I ask at which strain along [110] under uniaxial stress the transverse strain of NaMnSb (P4/nmm) reaches −0.616 %, within 0.070 %, and answer this with CHGNet 0.3.0 calculations in the chgnet package. For this question I was limited to -2, -1, +1 and +2 %.

My first run, at +1 %, gives −0.305 %. At this point my result was too high. It is known that a crystal that is stretched in one direction usually shrinks across it, so the next setting I chose was +2 %, and it yielded −0.623 %. The result agrees with −0.616 % within the tolerance, which concluded the search. In total I made two runs.